# Which of the crystals of three elements has the desired shear modulus?

Calculations with GFN1-xTB in tblite are used to identify which of 13 crystals of three elements reaches a shear modulus of 58 GPa, within 3 GPa. The candidates are treated one at a time. Earlier calculations provide the mean nearest-neighbour distance of each candidate, as listed below.

| candidate | structure | mean nearest-neighbour distance (Å) |
|---|---|---|
| Al6AsP5 | P31m | 2.3962 |
| Ga3In2As5 | Imm2 | 2.4723 |
| Al5As4P | R3m | 2.4015 |
| HfTi6C7 | R-3m | 2.1402 |
| TaSi5C6 | Pm | 1.9318 |
| Ru3PbO8 | C2/m | 1.9253 |
| Al8As5P3 | Pm | 2.3909 |
| Al3As2P | P3m1 | 2.3939 |
| Ge5PbC2 | P3m1 | 2.1880 |
| SiGe9Sn2 | Cm | 2.4936 |
| Si4Ge5Sn | Imm2 | 2.4633 |
| Si3GeSn4 | Cm | 2.4899 |
| Ge4Sn5Pb | R3m | 2.6237 |

Among crystals of three elements, previous calculations indicate that a larger mean nearest-neighbour distance usually goes with a lower shear modulus. This trend informs which candidate to examine next.

1. For Al8As5P3, the first crystal examined, the result is 31 GPa.
2. Too low, then. Moving to a smaller mean nearest-neighbour distance leads to Ge5PbC2 (2.1880 Å), for which the calculation returns 15 GPa.
3. Despite its mean nearest-neighbour distance, Ge5PbC2 leaves the value further from the target than before. The guide is imperfect, and the search goes on from here. With the value below the target, Ru3PbO8 is chosen for its smaller mean nearest-neighbour distance of 1.9253 Å. Its result is 58 GPa.

That matches the target of 58 GPa, so this crystal is the one being looked for.